**Matching a required transverse speed of sound within a set of crystals that contain tantalum**

Among 9 crystals that contain tantalum, the search looks for one with a transverse speed of sound of 3.11 km/s, within 0.04 km/s. Each candidate is calculated separately with PET-OMat-S in UPET.

Earlier calculations provide the mean nearest-neighbour distance for the candidates as follows.

| candidate | mean nearest-neighbour distance (Å) |
|---|---|
| Ti2TaNi6Pt3 (Pmm2) | 2.602 |
| Ta8Ni3Pt (I4_122) | 2.571 |
| TaAl2Co (P4/mmm) | 2.720 |
| Ta3Nb5C8 (P3m1) | 2.275 |
| Ta5MoN6 (P-6m2) | 2.226 |
| TaAlNiRu (P4mm) | 2.616 |
| Ta2AlC (R3m) | 2.353 |
| TaS4 (P4/mcc) | 2.262 |
| Ti2TaRu4W (P4/mmm) | 2.696 |

Among crystals that contain tantalum, a larger mean nearest-neighbour distance mostly goes with a lower transverse speed of sound, according to earlier results. This guides the choice of candidates.

1. For Ti2TaNi6Pt3, the first candidate, the result is 2.67 km/s.
2. Too low. The next candidate, Ta2AlC, has a smaller mean nearest-neighbour distance of 2.353 Å and gives 3.12 km/s.

With this value inside the tolerance, the crystal is the one sought, and the workflow finishes after two runs.